### A crystal with the target formation energy among crystals that contain sulfur

I want to find which of 11 crystals that contain sulfur has a formation energy of -1.246 eV/atom, within 0.040 eV/atom. I calculate the formation energy one candidate at a time with PBE+D3(BJ) in GPAW.

From earlier calculations I already have the volume per atom for every candidate, listed below.

\begin{tabular}{lr}
\hline
candidate & volume per atom (Å³) \\
\hline
V2W2Se5S3 (Pm) & 18.5 \\
Bi2Sb2Te2Se3S (Pm) & 28.4 \\
VW3Se6S2 (P3m1) & 19.0 \\
NbTeS (P-6m2) & 21.4 \\
Hf3TiS8 (P-3m1) & 20.8 \\
P4Se3S3 (Cm) & 19.9 \\
MoS2 (P6\_3/mmc) & 17.3 \\
Li2SO (P6\_3mc) & 11.9 \\
InBi2SbS6 (Cm) & 23.6 \\
Mo4SeS7 (Pm) & 17.6 \\
Ag2SO4 (Fddd) & 13.9 \\
\hline
\end{tabular}

For crystals that contain sulfur, earlier results suggest that the formation energy is mostly higher when the volume per atom is larger. I pick the next candidate with this in mind.

My first calculation is for NbTeS. The result is -0.785 eV/atom.

That is too high, so I take a crystal with a smaller volume per atom: MoS2, with 17.3 Å³. It gives -1.019 eV/atom.

Going by a straight line through the last two results, the target lies near a volume per atom of 13.3 Å³. The closest remaining candidate is Ag2SO4, at 13.9 Å³, which gives -0.846 eV/atom.

The rule of thumb fails for Ag2SO4: the result moved away from the target. Clearly the volume per atom is not all that matters. I keep searching. To bring the value down I go to a smaller volume per atom: Li2SO at 11.9 Å³ gives -1.227 eV/atom.

That matches the target of -1.246 eV/atom, so the search ends here after four runs.